Target: a mean nearest-neighbour distance of 2.4875 Å for Si2GeSn (P-4m2), within 0.0010 Å. Calculations with PBEsol in CP2K search over biaxial strain in the (110) plane. Available settings for runs: -1, -0.5, 0, +0.5 and +1 %, and none in between.

Starting at 0 % gives 2.4974 Å. It is known that stretching a crystal usually moves its atoms apart. With the current value too high, the next setting is −0.5 %, giving 2.4924 Å. On a straight line through the last two points, the target lies at about −0.99 %. A run at the nearest setting, −1 %, gives 2.4875 Å. That meets the target of 2.4875 Å within tolerance. The search stops here, after three runs.